The pressure at which the minimum optical phonon frequency of Mg2Sn (antifluorite) reaches 198.23 cm⁻¹, within 0.70 cm⁻¹, was sought by calculations at the PBEsol level with VASP. The accessible settings are restricted to 0, 0.5, 1 and 2 GPa, and no runs are possible at any other value.

A first calculation was made at 0 GPa, yielding 190.64 cm⁻¹. A value below the target was obtained in the first run, which used a setting at one end of the range. The search is therefore continued on the one remaining side, with 0.5 GPa. The result is 194.44 cm⁻¹. The last two results, joined by a straight line, place the target at about 1.00 GPa. At 1 GPa, the nearest setting available, 198.17 cm⁻¹ was obtained. The tolerance is met, and the search is concluded with three runs in total.